**Identifying a crystal with the target density among crystals that contain indium**

To find a density of 3.8 g/cm³ within 0.2 g/cm³ among 12 crystals that contain indium, candidates are calculated one at a time with HSE06 in the unnamed code.

Each candidate's mean atomic mass, already known, is listed in the table.

| candidate | structure | mean atomic mass (u) |
|---|---|---|
| YInO3 | R3c | 50.3 |
| InAg3 | I4/mmm | 109.6 |
| In2O3 | C2/m | 55.5 |
| In3Ru2Pb | Fmmm | 125.6 |
| In2Rh | I4/mcm | 110.8 |
| CaInAgSe3 | Cm | 83.3 |
| Ga2In2Te5S | Cm | 103.9 |
| YIn3O6 | R3 | 52.9 |
| Zn3In3AsP2Te3 | Cm | 88.4 |
| InSb | R-3m | 118.3 |
| InS | Pnnm | 73.4 |
| InAsF6 | R-3 | 38.0 |

Among crystals that contain indium, a higher mean atomic mass has mostly gone with a higher density in earlier results. The choice is guided by this. For the first candidate, In2O3, the density is 7.0 g/cm³. The value exceeds the target, so InAsF6, with a lower mean atomic mass of 38.0 u, comes next and gives 3.7 g/cm³. The search therefore ends here, with this crystal as the one sought.